**Which biaxial strain in the (001) plane sets the strain normal to the plane of Al2Ga3InN6 (Cm) to a given value**

Calculations with PBE in VASP were used to find the biaxial strain in the (001) plane at which the strain normal to the plane of Al2Ga3InN6 (Cm) is 0.698 %, within 0.080 %. There are no runs outside -1.5, -0.75, +0.75 and +1.5 %, so intermediate settings cannot be checked.

At +1.5 % the result is −0.753 %.
The last value is too low, and a crystal that is stretched in a plane usually gets thinner across it. The next setting is therefore −0.75 %, with a result of 0.376 %.
A straight-line estimate through the last two runs gives about −1.39 %. Running the nearest setting, −1.5 %, yields 0.751 %.
This meets the target within the tolerance. Total: three runs.